This memo sets out a search for the biaxial strain in the (001) plane giving SiGeO4 (Cmmm) a maximum zone-centre phonon frequency without LO shift of 860 cm⁻¹ within 2 cm⁻¹, using PBE calculations in VASP. Runs are limited to -0.8, 0, +0.8 and +1.6 %, and no intermediate settings are available.

At 0 % the result is 846 cm⁻¹. The result falls short of the target, but one run cannot show the trend. A second run at +0.8 % gives 831 cm⁻¹.

On a linear estimate the target lies at roughly -0.75 %, so the next run was at -0.8 %. It gives 861 cm⁻¹. That lies within tolerance, and no further runs are needed.